The task is to find the strain along [001] under uniaxial stress that brings the volume per atom of Sc2Ga5InN8 (P-42m) to 12.52 Å³, within 0.01 Å³. Calculations with PET-OMAD-S in UPET 0.3.1 answer it. We restrict the search to -2, -1, 0, +1 and +2 %, since the setup allows runs at these settings only.

We begin with a run at 0 %, which gives 12.55 Å³. The current value is too high, and stretching a crystal usually gives it more volume. The next run therefore uses −2 % and returns 12.49 Å³. Drawing a straight line through the last two results, we expect the target at about −1.0 %. The closest setting we can use is −1 %, which gives 12.52 Å³. This falls within the tolerance, which completes the search in three runs.